For SbAsTe2S (R3m), the mean nearest-neighbour distance depends on the pressure. Runs with LDA in GPAW find the pressure that gives 2.7709 Å, within 0.0020 Å. Only the settings 0, 1, 2, 3 and 4 GPa can be computed.

The search starts at 0 GPa. The result is 2.8019 Å. Result so far: too high. From physics, pressure usually brings the atoms closer together. The search therefore continues with 1 GPa, which gives 2.7912 Å.

A straight line through the last two runs reaches the target at about 2.9 GPa. The nearest available setting is 3 GPa. It gives 2.7710 Å. This matches 2.7709 Å within the tolerance. The search stops after three runs.